One at a time, 12 crystals that contain tin are calculated with GLLB-SC in GPAW 26.7.0 until one reaches an effective hole mass of 2.46 mₑ, within 0.05 mₑ. The geometries used here were relaxed with PBEsol in an earlier step.

For each candidate, the minimum direct gap from earlier calculations is as follows:

<table>
<tr><th>candidate</th><th>minimum direct gap (eV)</th></tr>
<tr><td>Cd2Sn2SeS3 (Cm)</td><td>0.978</td></tr>
<tr><td>Hf2Sn2SeS7 (P1)</td><td>0.740</td></tr>
<tr><td>Hf3SnSe8 (P-4)</td><td>2.729</td></tr>
<tr><td>Si3GeSn2 (I-4m2)</td><td>0.575</td></tr>
<tr><td>Tl2SnSe3 (P-1)</td><td>1.488</td></tr>
<tr><td>HfSnS4 (Imma)</td><td>1.273</td></tr>
<tr><td>HfSnSe2S2 (C2)</td><td>2.225</td></tr>
<tr><td>HfPdSn (half-Heusler)</td><td>1.367</td></tr>
<tr><td>ZrHfGeSnO8 (Pm)</td><td>4.322</td></tr>
<tr><td>SnSiO4 (Cmmm)</td><td>4.488</td></tr>
<tr><td>MgSnN2 (I-42d)</td><td>2.443</td></tr>
<tr><td>HfSn3Se2S6 (Cm)</td><td>1.185</td></tr>
</table>

For crystals that contain tin, earlier results show minimum direct gap and effective hole mass mostly rising together. A larger minimum direct gap therefore points to a larger effective hole mass.

The first run, on Cd2Sn2SeS3, yields 0.44 mₑ. Too low, so the search moves to a larger minimum direct gap and takes ZrHfGeSnO8 (4.322 eV), which yields 2.43 mₑ. This is the crystal the search was looking for.